At which share of Se replaced by Te does the lattice parameter b of ZrHfSe2S2 (single layer) reach 6.54 Å, within 0.01 Å? We answer this with PBE calculations in CP2K. Only 0, 25, 50, 75 and 100 % are available as settings for the runs.

We start at 50 % and get 6.51 Å. Since the value is too low and one point gives no direction, we add a run at 75 %, which yields 6.54 Å. The result falls within the tolerance, and we stop after two runs.